### Adjusting the effective electron mass of Si6SnC7 (R3m) by biaxial strain in the (0001) plane

Calculations with GFN1-xTB in tblite are carried out at several settings of biaxial strain in the (0001) plane in order to determine where the effective electron mass of Si6SnC7 (R3m) reaches 0.708 mₑ, within 0.006 mₑ. All calculations were performed on structures that had been relaxed beforehand with r2SCAN. Runs can be carried out at -2, -1, 0, +1 and +2 % only.

An initial calculation at +2 % yields 0.694 mₑ. At the extreme setting used first, the computed value is too low. The remaining settings lie on a single side, and +1 % is taken next. It gives 0.726 mₑ. Since +1 % and +2 % are neighbours and their results fall on either side of 0.708 mₑ without meeting the tolerance, no further setting remains to be tried. Of the two, +2 % comes closest, with 0.694 mₑ. Interpolating linearly gives an estimate of about +1.6 %.